Selection of a crystal with a given volume per atom from a set of crystals that contain indium

Among 13 crystals that contain indium, the one with a volume per atom of 16.17 Å³, within 0.90 Å³, is sought. The volume per atom is calculated for one candidate at a time with rSCAN in VASP. For all candidates, the mean atomic mass is available beforehand. The values are listed below.

\begin{tabular}{lrr}
\hline
candidate & structure & mean atomic mass (u) \\
\hline
InAg3 & Cu3Au type & 109.61 \\
ScInO3 & R3c & 41.55 \\
InBi & zinc blende & 161.90 \\
MgScInC2 & P-4m2 & 41.62 \\
InNi3 & Cu3Au type & 72.72 \\
AlGaIn2O6 & R3 & 42.23 \\
Ga3In2Sb4P & R3m & 95.68 \\
InSb & wurtzite & 118.29 \\
InPd & CsCl type & 110.62 \\
In2NiPd & P3m1 & 98.69 \\
GaInP2 & P-4m2 & 61.62 \\
Rb2InCuF6 & Fm-3m & 46.33 \\
GaIn2Sb2As & P3m1 & 102.97 \\
\hline
\end{tabular}

Earlier results for crystals that contain indium show that those with a higher mean atomic mass mostly have a larger volume per atom. This was used to guide the choice of candidates. The search is started with GaIn2Sb2As, which gives 30.92 Å³. A crystal with a lower mean atomic mass is required because the result lies above the target. AlGaIn2O6, with a mean atomic mass of 42.23 u, is calculated next and gives 10.58 Å³. Based on a straight line through the last two values, the target lies at a mean atomic mass of approximately 58.92 u. The closest candidate not yet calculated is GaInP2, at 61.62 u, and its result is 22.84 Å³. Assuming a linear relation between the last two points, the target corresponds to a mean atomic mass of roughly 51.07 u. Among the candidates left, Rb2InCuF6 is closest at 46.33 u, and it yields 15.71 Å³. This crystal is thus the one sought, and no further candidates were calculated. In total, four runs were made.